The question now is which of 10 crystals that contain bismuth has a formation energy of -2.00 eV/atom, to within 0.10 eV/atom. I calculate the formation energy with PBE in VASP 6.6.1, one candidate at a time. Earlier calculations give me the mean nearest-neighbour distance for each candidate, as follows.

```
candidate,structure,mean nearest-neighbour distance (Å)
NdBi2BrO4,P4/mmm,2.450
PdPt3BiSb7,R3,2.714
TaSi2BiO8,I-4m2,1.749
LaAl2BiO6,P4/mmm,2.056
Ca2TaBiO6,I4/m,2.128
Au10SnBi,C2,2.909
PtBi4,P4/nbm,2.958
Ni4BiAs3,Pmm2,2.459
YbMnCrBi2,P3m1,2.863
LaAlBi2O6,R3,2.090
```

Earlier results for crystals that contain bismuth show that those with a larger mean nearest-neighbour distance mostly have a higher formation energy. I use this to guide my choice.

1. For PtBi4, the first candidate, I find -0.11 eV/atom.
2. The result is too high. The next candidate should have a smaller mean nearest-neighbour distance, so I take Ca2TaBiO6, with 2.128 Å, and obtain -2.46 eV/atom.
3. The result is too low. The next candidate should have a larger mean nearest-neighbour distance, so I take NdBi2BrO4, with 2.450 Å, and obtain -1.97 eV/atom.

The result for NdBi2BrO4 is -1.97 eV/atom, which meets the target of -2.00 eV/atom after three runs.